**Picking a crystal by its minimum direct gap among films with (11-20) faces that contain bromine**

The goal: among 10 films with (11-20) faces that contain bromine, find a minimum direct gap of 2.2 eV. Within 0.1 eV is fine. The minimum direct gap comes from PBEsol, run in GPAW 26.7.0, candidate by candidate. The table below shows the mean nearest-neighbour distance for each candidate. We have these from earlier calculations.

```
candidate        crystal structure                    film  mean nearest-neighbour distance (Å)
CuAgBr2(11-20)                 R3m                   4.1 Å                                 2.41
Hg2PBr(11-20)                  R3m                   6.4 Å                                 2.46
Tl3IBr2(11-20)               P-6m2                   9.1 Å                                 3.12
TlSbPBr(11-20)                 R3m                   4.0 Å                                 2.69
CsBiBrF5(11-20)                  –  8 Å, Br at the surface                                 2.22
Cs2BrCl(11-20)                R-3m                  10.0 Å                                 3.37
Cs2NaBr3(11-20)              P-3m1                   9.5 Å                                 3.19
Ca2BrN(11-20)                 R-3m                   7.3 Å                                 2.44
NaAgBrCl(11-20)                R3m                   4.1 Å                                 2.62
Cd2AsBr(11-20)                P3m1                   8.9 Å                                 2.58
```

Earlier results on films with (11-20) faces that contain bromine tell us something. Mean nearest-neighbour distances and minimum direct gaps mostly rise together there. A larger mean nearest-neighbour distance points to a larger minimum direct gap. That guides the search.

We start with CsBiBrF5(11-20). Its minimum direct gap comes out at 1.9 eV. Too low. So next we want a larger mean nearest-neighbour distance. That's CuAgBr2(11-20), at 2.41 Å. It gives 1.4 eV. With CuAgBr2(11-20) we drifted away from the target. So there's more to it than the mean nearest-neighbour distance. Let's continue. A crystal with a larger mean nearest-neighbour distance was required, since the result was too low. For TlSbPBr(11-20), with 2.69 Å, the calculation yielded 1.2 eV. The rule of thumb didn't hold for TlSbPBr(11-20). Its result is further from the target. The mean nearest-neighbour distance alone doesn't decide it. We carry on. We are below the target and move to a larger mean nearest-neighbour distance: Tl3IBr2(11-20), at 3.12 Å, yields 2.2 eV. So this is the crystal we were looking for.